# Finding a crystal with a target mean nearest-neighbour distance among crystals that contain iron

The task is to pick, from 12 crystals that contain iron, a crystal whose mean nearest-neighbour distance is 2.222 Å, within 0.020 Å. The mean nearest-neighbour distance is computed with PBEsol in VASP 6.6.1, one candidate after another.

The table below lists the mean atomic mass of each candidate, which is known in advance.

| candidate | structure | mean atomic mass (u) |
|---|---|---|
| SrFeSiO2 | P4/mmm | 40.71 |
| Fe2CoNi3B6 | Amm2 | 34.30 |
| Li2MnFeO4 | P2 | 23.58 |
| TaNbFe2O8 | Imm2 | 42.79 |
| FePtSi2 | P2_1 | 76.77 |
| FeCo2NiB4 | Amm2 | 34.46 |
| Fe2Ni3 | C2/m | 57.55 |
| BaFeCoAs2 | I-4m2 | 80.39 |
| LaFeO3 | Imma | 48.55 |
| Mg2FeH6 | Fm-3m | 12.28 |
| CrFe2Co2Ni7 | P-4m2 | 57.70 |
| FeCo2Ni4 | R-3m | 58.35 |

To choose the next candidate, it helps that for crystals that contain iron a higher mean atomic mass has mostly gone with a larger mean nearest-neighbour distance in earlier results.

First up is CrFe2Co2Ni7, and its mean nearest-neighbour distance is 2.450 Å. This is too high. Going to a lower mean atomic mass leads to SrFeSiO2, at 40.71 u, which gives 2.231 Å. This crystal matches the target within tolerance, which ends the search.